# Screening films that contain chlorine by electron affinity

The aim is a crystal with an electron affinity of 1.4 eV, within 0.1 eV, chosen from 12 films that contain chlorine. Candidates are calculated one by one with HSE06@PBE in GPAW. The crystal structures had been relaxed beforehand with a different method, PBE. Here is the band gap of each candidate, as found in earlier calculations.

```
candidate        crystal structure                     film  band gap (eV)
NaCl(110)                rock salt                    8.1 Å           5.60
K2BrCl(110)                 P4/mmm                   13.1 Å           5.73
LiYNCl(11-20)                  R3m                    3.5 Å           2.81
CsTlICl(110)                  P4mm                   10.5 Å           3.59
Mg2Zn2ClF7(100)                  –  13 Å, Cl at the surface           2.82
KClO3(100)                    Pnma                   20.7 Å           6.91
Mg2PCl(11-20)                 P3m1                   11.9 Å           2.32
Cs2SnCl6(111)                Fm-3m                   12.4 Å           4.09
K3BrCl2(11-20)               P-6m2                    4.5 Å           5.70
Li4ICl3(10-10)                   –   14 Å, I at the surface           4.34
Ag2BrCl(11-20)                R-3m                    4.1 Å           4.11
NaLiCl2O8(010)                Amm2                   10.2 Å           7.39
```

Within films that contain chlorine, earlier results point to a trend: the band gap and the electron affinity mostly move in opposite directions. I choose the next candidate with this in mind.

Starting with Mg2PCl(11-20), I get 3.2 eV. Too high, then. I move to Li4ICl3(10-10), whose band gap is larger at 4.34 eV, and get 2.0 eV. A linear estimate from the last two runs gives a band gap of about 5.35 eV. The closest candidate still available is NaCl(110), at 5.60 eV, and it comes out at 1.8 eV. That is too high, so I turn to a crystal with a larger band gap: K2BrCl(110), at 5.73 eV. It gives 1.3 eV. The result lies within the tolerance of the target, which makes this the crystal I wanted.